Setting the density of states near the Fermi level of TiSi (Pnma) by way of the share of Ti replaced by Mg

The target for TiSi (Pnma) is a density of states near the Fermi level of 0.46 states/eV per atom, within 0.01 states/eV per atom. The setting to find is the share of Ti replaced by Mg, and PBE calculations in SIESTA are used for it. The crystal structures were relaxed beforehand with LDA. The choice is limited to 0, 6.25, 12.5 and 25 %. Settings in between can't be run.

The first run, at 25 %, gives 0.55 states/eV per atom. We started at the end of the range, and the result came out too high. That leaves settings on one side only. Next is 6.25 %, which gives 0.43 states/eV per atom. Drawing a straight line through the last two results gives roughly 10.9 %. The nearest setting we can use is 12.5 %, and it gives 0.46 states/eV per atom. That is within the tolerance, so the search stops here.